## BAs (zinc blende): the biaxial strain in the (001) plane that gives the wanted Debye temperature

Calculations with PBEsol in Quantum ESPRESSO 7.5 are used to find the biaxial strain in the (001) plane at which BAs (zinc blende) has a Debye temperature of 655.6 K, to within 1.0 K. Calculations are available for 0, +1, +2 and +3 % only.

The search is started at +1 %, which gives 671.2 K. As the result is too high and its dependence on the setting is not yet known, 0 % is tried as a second point. It yields 677.9 K.

A straight line through the last two runs reaches the target at about +3.3 %. The nearest available setting, +3 %, gives 655.8 K. The target is thus met within the tolerance after three runs.